Here 9 point defects in crystals that contain selenium are searched for a change in volume per atom of -0.8 %, within 0.1 %, with one candidate at a time calculated by PBEsol in VASP.

Listed below is the distance to the site's neighbours of each candidate, taken from earlier calculations.

```
candidate   crystal structure                                                                defect  mean distance to neighbours (Å)
Zn2SeS                    R3m                                            Cd-doped, cell of 28 atoms                           2.5451
Cu3Se2                P-42_1m                                                               12.5% P                           2.3120
Mg3SeS2                  P3m1                                            Ag-doped, cell of 24 atoms                           2.5189
Be3CdSeS3                P3m1                                            As-doped, cell of 32 atoms                           2.1915
NiSe2                    Pa-3                                             P-doped, cell of 24 atoms                           2.3296
Cd3TeSeS                 P3m1  Bi-doped, −1.5% biaxial strain in the (0001) plane, cell of 24 atoms                           2.8122
ZnSe                 wurtzite                      16.7% Cu, +2% biaxial strain in the (0001) plane                           2.4053
ZnCd2SeS2                Imm2                                             P-doped, cell of 30 atoms                           2.4000
Zn2Cd2SeS3               P3m1                                            Al-doped, cell of 32 atoms                           2.3849
```

For point defects in crystals that contain selenium, earlier results indicate that the change in volume per atom is mostly larger where the distance to the site's neighbours is larger. The search uses this as a guide.

The first candidate is Ag-doped Mg3SeS2, and its change in volume per atom comes out as -0.1 %.

Since the result is too high, the next candidate has a smaller distance to the site's neighbours. This is P-doped ZnCd2SeS2, at 2.4000 Å, and it gives -1.0 %.

Taking a straight line through the last two results, a distance to the site's neighbours of about 2.4264 Å should meet the target. This makes ZnSe with 16.7% Cu, at 2.4053 Å, the next choice, and it gives -0.8 %.

Since this is within the tolerance of the target value, this crystal is the one that was looked for, found after three runs.